The strain along [111] under uniaxial stress is sought at which Ge (diamond) has a maximum zone-centre phonon frequency without LO shift of 259.92 cm⁻¹ (tolerance 0.90 cm⁻¹). Runs are done with PBE in the unnamed code. Only 0, +1, +2 and +3 % are available as settings for the runs.

The initial calculation is made at 0 % and returns 274.91 cm⁻¹. Setting +2 % was chosen next. The first run, at the end of the available range, had given a value above the target, which leaves only settings on one side. The run with +2 % gives 260.35 cm⁻¹. This is within tolerance of the target, and the search ends.